## Screening crystals that contain arsenic for a target mean nearest-neighbour distance

Which of the 8 crystals that contain arsenic has a mean nearest-neighbour distance of 2.56 Å, to within 0.02 Å? The mean nearest-neighbour distance is calculated for one candidate at a time with r2SCAN in GPAW.

The mean atomic mass of each candidate is already known and is listed below.

```
candidate,structure,mean atomic mass (u)
ZnHgAs,half-Heusler,114
AlIn3As2N2,C2,69
GaIn5As6,P-4m2,91
Al2AsN,P-4m2,36
In3AgAs2Se2,P-4m2,95
OsPbAsP,P3m1,126
CdAs2,I4_122,87
AlGa2InAs4,P-42m,73
```

Earlier results for crystals that contain arsenic show that those with a higher mean atomic mass mostly have a larger mean nearest-neighbour distance, and this guides the choice of the next candidate.

For the first candidate, In3AgAs2Se2, the result is 2.63 Å. The result lies above the target. We therefore move to a lower mean atomic mass and try GaIn5As6 (91 u), which gives 2.60 Å. Since the value is too high, CdAs2 is tried next because of its lower mean atomic mass of 87 u. Its result is 2.53 Å. After three runs, the workflow stops without finding a suitable crystal. The rule that guided the search, taken together with the values obtained, places the required mean atomic mass between 87 u and 91 u. No untried candidate lies within that interval. The nearest value came from CdAs2, with 2.53 Å.